## Finding the biaxial strain in the (0001) plane that gives BiFeO3 (R3c) a chosen density

We want the density of BiFeO3 (R3c) to come to 8.19 g/cm³, within 0.01 g/cm³, and ask which biaxial strain in the (0001) plane achieves this. The answer comes from PBE calculations in VASP 6.6.1. The choice is restricted to -0.5, 0, +0.5 and +1 %, since these are the only settings at which a run can be made.

We begin at 0 % and obtain 8.13 g/cm³. So far the value is too low. Physics gives a clear hint here: stretching a crystal usually lowers its density. Following that hint, we move to -0.5 % and obtain 8.19 g/cm³. This meets the tolerance, and no further runs are needed.